The target is a volume per atom of 14.393 Å³ for LaSb5O12 (R-3m), with a tolerance of 0.010 Å³. The biaxial strain in the (0001) plane is varied between runs, each calculated with PBEsol in VASP 6.6.1. At settings other than 0, +0.5, +1 and +1.5 %, no runs could be done.

At 0 %, the first calculation yields 14.103 Å³. It is known that stretching a crystal usually gives it more volume. With the current value too low, the search therefore moves to +1 %, where the result is 14.293 Å³. By a linear estimate based on the last two runs, the target lies at about +1.53 %. The next run is therefore at +1.5 %, with the result 14.389 Å³. This lies within the tolerance, and the search ends after three runs.

The runs described above are listed below in the order in which they were carried out.

```
strain (%)  volume per atom (Å³)
0                         14.103
1                         14.293
1.5                       14.389
```